# Searching films with (100) faces for a target band gap

The question is which of 9 films with (100) faces has a band gap of 2.53 eV, within 0.10 eV. I calculated candidates one at a time using PBE in Quantum ESPRESSO 7.5.

The mean nearest-neighbour distance of each candidate is already known from earlier calculations, and I list it in the table below.

```
candidate       crystal structure                     film  mean nearest-neighbour distance (Å)
Al2PN(100)                  P-4m2                    8.9 Å                               2.0440
NiSi(100)                       –  10 Å, Si at the surface                               2.2846
TiNbB2(100)                Pmn2_1                    7.7 Å                               2.0469
Zr4CoAu(100)                 I422                   10.0 Å                               2.6516
RuWO4(100)                   Cmmm                   13.6 Å                               1.9196
BaSrZr2O6(100)              I-42m                    8.8 Å                               2.1489
ZrTiO4(100)                Pmn2_1                    5.9 Å                               1.8497
TaNbO5(100)                Pmn2_1                    7.7 Å                               1.8672
ZrGeO4(100)                 I-4m2                    7.7 Å                               1.8767
```

In earlier results for films with (100) faces, the band gap is mostly smaller when the mean nearest-neighbour distance is larger. This trend guides the choice. The search starts at ZrTiO4(100), whose band gap is 4.00 eV. Since the result is above the target, I picked TiNbB2(100), with a larger mean nearest-neighbour distance of 2.0469 Å. Its result is 0.00 eV. By a straight line through the two latest results, the target lies near a mean nearest-neighbour distance of 1.9222 Å. So next is RuWO4(100), at 1.9196 Å: 0.00 eV. Below the target, so I went to a smaller mean nearest-neighbour distance. TaNbO5(100) (1.8672 Å) gives 2.50 eV. This crystal is the match, and the search is finished after four runs.